To find a crystal with a band gap of 2.76 eV (within 0.07 eV) among 9 crystals that contain barium, I ran G0W0@PBE calculations in ABINIT 10.8.3, one candidate after another. I should mention that the crystal structures were relaxed beforehand with r2SCAN, not with the method used here.

We already have the mean atomic mass for all of them, as listed here.

```
candidate                  mean atomic mass (u)
BaCO3 (R3m)                               39.47
Ba2TlPCl2 (P-6m2)                         96.82
Ba3SeO2 (P-3m1)                           87.16
BaTiO3 (P4mm)                             46.64
BaSnO3 (cubic perovskite)                 60.81
BaTiO3 (R3m)                              46.64
BaH2 (P6_3/mmc)                           46.45
BaTiO3 (cubic perovskite)                 46.64
BaTiO3 (Amm2)                             46.64
```

Among crystals that contain barium, a higher mean atomic mass usually goes with a smaller band gap, at least in earlier results. That steered which candidates I picked.

For Ba2TlPCl2, the first candidate, the band gap came out as 1.44 eV.

Since the result is below the target, I picked Ba3SeO2, whose mean atomic mass is lower, at 87.16 u. It came out at 2.72 eV.

This crystal fits the target, so no further candidates needed checking.